Ga2CdSe4 (I-4): finding the biaxial strain in the (001) plane for a given minimum direct gap

We seek the biaxial strain in the (001) plane at which Ga2CdSe4 (I-4) has a minimum direct gap of 1.93 eV (tolerance 0.01 eV). The minimum direct gap is calculated with r2SCAN, using the unnamed code. Calculations can only be run at the following settings: 0, +1.5, +3 and +4.5 %.

The first run, at 0 %, gives 1.95 eV. The first run, at the outermost setting, gave a value that is too high. With that, the search can only move in one direction. Next comes +1.5 %, with a result of 1.93 eV. This meets the target: at +1.5 % the value is 1.93 eV, against 1.93 eV, after two runs.